To find the biaxial strain in the (001) plane that gives TaNbRu2 (P4/mmm) a Fermi velocity of 4.2 ×10⁵ m/s (within 0.1 ×10⁵ m/s), I ran a series of PBE calculations in Quantum ESPRESSO 7.5. Of all the settings one might want, only -3.6, -2.4, -1.2 and 0 % can actually be computed.

A first run at 0 % comes out at 3.8 ×10⁵ m/s. At an end of the range, the first value was too low. There is nothing further out to try, so the search steps inward to -1.2 %, where the value is 4.0 ×10⁵ m/s. Fitting a straight line to the last two runs gives roughly -2.4 %. Taking the nearest available setting, -2.4 %, the result is 4.2 ×10⁵ m/s. That is within tolerance of the target, so the search stops here.